Sequential rMGGAC calculations in VASP are used to identify, among 12 crystals that contain phosphorus, a crystal with a minimum direct gap of 2.319 eV within 0.040 eV. Crystal structures were relaxed beforehand with r2SCAN. Known values of mean atomic mass for all candidates are as follows.

```
candidate     structure  mean atomic mass (u)
AlIn2P3            P3m1                 58.26
Y2CuPSe2          I-4m2                 71.71
SrPH                R3m                 39.87
CuPN2             I-42d                 30.63
InP         zinc blende                 72.90
Al2CuPSe2         I-4m2                 51.07
InP            P4_2/mnm                 72.90
Ga4SbAsP2         I-42m                 67.19
In4SbAsP2         I-42m                 89.74
GaAlP2            I-42d                 39.66
NaSrP      half-Heusler                 47.19
CsZnP             P-6m2                 76.42
```

Among crystals that contain phosphorus, previous calculations indicate that those with a higher mean atomic mass mostly have a smaller minimum direct gap, which is used to select the next candidate.

For Ga4SbAsP2, the first candidate, the calculated minimum direct gap is 1.548 eV. The result is too low. Next is a crystal with a lower mean atomic mass: GaAlP2, with 39.66 u. It gives 2.288 eV. This crystal meets the criterion. The search ends after two runs.